# Searching crystals of four elements for a target volume per atom

Among 10 crystals of four elements, the search looks for a volume per atom of 19.872 Å³, within 0.600 Å³. Each candidate receives its own calculation with SG4 in VASP 6.6.1. The table below gives the known mean atomic mass for all candidates.

```
candidate,structure,mean atomic mass (u)
BaAlGeF,P4/nmm,64.0
Cu2ZnSnSe4,I-4,78.4
Ga3CuP2Te2,P-4m2,73.7
AlAuSeS,I2_12_12_1,83.7
CoCuAgSn,Pmmm,87.3
MgZnCd2O4,Amm2,47.3
LiAl2AgTe4,I-4,84.9
Cd2GeSnP4,I-4,67.5
NaAl2AgTe4,I-4,86.9
Ba2ZrTiO6,Fm-3m,51.0
```

The search relies on a trend from earlier results for crystals of four elements: where the mean atomic mass is higher, the volume per atom is mostly larger as well. The first result, for NaAl2AgTe4, is 31.644 Å³. The value is too high, so Ba2ZrTiO6, with a lower mean atomic mass of 51.0 u, comes next and gives 13.504 Å³. A linear estimate from the last two results places the target near a mean atomic mass of 63.6 u. The closest candidate left is BaAlGeF, at 64.0 u, which yields 21.378 Å³. After three runs, the search stops with no crystal found. The results and the guiding rule give the wanted crystal a mean atomic mass between 51.0 u and 64.0 u, yet none of the untried candidates lies there. BaAlGeF comes closest, with 21.378 Å³.